Target: an effective hole mass of 2.67 mₑ for MnGeO3 (R-3), within 0.01 mₑ. Variable: pressure. Method: LAK in VASP. The crystal structures were relaxed beforehand with r2SCAN. Runs are available only at 0, 5, 10, 15 and 20 GPa.

Run 1 at 20 GPa yields 2.77 mₑ. Run one sat at the edge of the available settings and came out too high. With one side left to search, 10 GPa is next. Result: 2.71 mₑ.

The last two runs, joined by a straight line, put the target near 3.3 GPa. The run at 5 GPa, the closest setting available, gives 2.67 mₑ. This meets the target of 2.67 mₑ within tolerance, so no further runs are needed.